The question is which of 10 crystals of three elements has an effective electron mass of 0.264 mₑ, within 0.040 mₑ. The effective electron mass is calculated with PBE in Quantum ESPRESSO, for one candidate at a time. These calculations start from structures relaxed with PBEsol.

For each candidate, the band gap is already known from earlier calculations. The following table gives these values.

```
candidate     structure  band gap (eV)
HfNF       half-Heusler           4.02
Zn4TeSe3           P3m1           0.60
Zn2TeSe            P3m1           0.56
Y5InN6             C2/m           0.65
NaLiS2             P3m1           1.19
CuScO2         P6_3/mmc           2.34
ZnSiN2              R3m           0.74
TiGeO4            P-4m2           2.08
YGaN2              P3m1           1.02
ZnSiO3              R32           3.31
```

Earlier work on crystals of three elements gives a rule. A larger band gap mostly means a larger effective electron mass. The search follows this rule.

The first calculation is for Zn2TeSe. Its effective electron mass is 0.098 mₑ.

The value is too low. So the search moves to a larger band gap. The next candidate is NaLiS2 (1.19 eV), which gives 0.513 mₑ.

A straight line through the last two results puts the target at a band gap of about 0.81 eV. Of the candidates left, ZnSiN2 comes nearest, at 0.74 eV. It gives 0.230 mₑ.

That matches the target. No further crystal needs to be checked.